For MgCdS2 (R-3m), which thickness of a film with (11-20) faces gives an ionisation energy of 5.19 eV? A result within 0.01 eV counts. We find out with PBE in VASP 6.6.1. Keep the available settings in mind. They are 3.8, 7.6, 11.4 and 15.2 Å, and nothing in between.

The first try is at 15.2 Å, and it gives 5.17 eV.

Since the first setting was at the end of the list and gave a value that is too low, the remaining settings all lie on one side. We take 7.6 Å. The result is 5.28 eV.

Now we know the target lies between 7.6 Å and 15.2 Å. The next run is at 11.4 Å. It gives 5.19 eV.

This is close enough to the target of 5.19 eV, and we stop after three runs.